We want the biaxial strain in the (100) plane at which CrWSi2Ge2 (Amm2) has a strain normal to the plane of -0.7 %. A deviation of up to 0.1 % is acceptable. The calculations use LDA in the unnamed plane-wave code. Only the settings -2, -1, +1 and +2 % are available for the calculations.

Step 1: run at -2 %. The value is 0.8 %.
Physics helps here: a crystal that is stretched in a plane usually gets thinner across it. The current value is too high. So we move to +1 %. Its result is -0.4 %.
We draw a straight line through the last two results. It meets the target near +1.7 %. We run at +2 %, the closest setting, and get -0.8 %.
The value matches the target within the tolerance. The search is complete after three runs.